# Volume per atom of Cd2TeSe (R3m) as a function of biaxial strain in the (0001) plane

For Cd2TeSe (R3m), the biaxial strain in the (0001) plane is sought that gives a volume per atom of 33.479 Å³, with a tolerance of 0.100 Å³. All runs use PBE in VASP. The available settings are limited to -3, -1.5, 0, +1.5 and +3 %, and each run uses one of these.

First setting: -3 %. Result: 31.774 Å³. At this stage the result is too low, and stretching a crystal usually gives it more volume. Setting 0 % is therefore run next. It gives 32.954 Å³. The last two runs, joined by a straight line, place the target at about +1.3 %. At +1.5 %, the nearest setting available, the result is 33.549 Å³. The value is within the tolerance, which ends the search after three runs.